## Finding the biaxial strain in the (0001) plane at which Ba2LaTaO6 (R-3) reaches a target volume per atom

For Ba2LaTaO6 (R-3), which biaxial strain in the (0001) plane brings the volume per atom to 15.720 Å³? We accept a result within 0.010 Å³. Calculations are done with PBEsol, using the unnamed plane-wave code. Runs are possible only at -3, -2, -1 and 0 %.

First run: 0 %. Result: 15.856 Å³.
So far the value is too high. Physics helps here: stretching a crystal usually gives it more volume. The next run therefore uses -1 % and gives 15.718 Å³.
This meets the target of 15.720 Å³. The search took two runs.